For NbVO5 (Pmn2_1), the thickness of a film with (100) faces is to be found at which the band gap equals 2.25 eV to within 0.04 eV. The question is answered by calculations with PBE, using VASP 6.6.1. No settings other than 3.7, 5.6, 7.4 and 9.3 Å were considered in the calculations.

The search is started at 3.7 Å, where 2.43 eV is obtained.
The extreme setting used first gave too high a value. Consequently, only the settings on one side were left to be tried, and the run with 7.4 Å followed, yielding 2.11 eV.
The target is enclosed by the runs at 3.7 Å and 7.4 Å. The intermediate setting 5.6 Å is therefore used, and 2.23 eV is obtained.
The target 2.25 eV is thereby reached within the tolerance, and no further runs were made.